The target is a lattice parameter c of 5.55 Å for BeBr2 (Ibam), with a tolerance of 0.01 Å. The setting varied is the share of Br replaced by Se. Each run uses MACE-MPA-0+D3(BJ) in MACE. Runs were possible only at the settings 0, 5, 12.5 and 25 %.

The starting point is 25 %. It gives 5.65 Å.

Since the first setting lies at one end of the range, a result that is too high leaves only one side open. The search moves to 5 %. This run gives 5.50 Å.

By a linear estimate, the target lies at roughly 11.7 %. The run is made at 12.5 %, the nearest available setting. It returns 5.55 Å.

This value meets the target of 5.55 Å within the tolerance. The search is complete.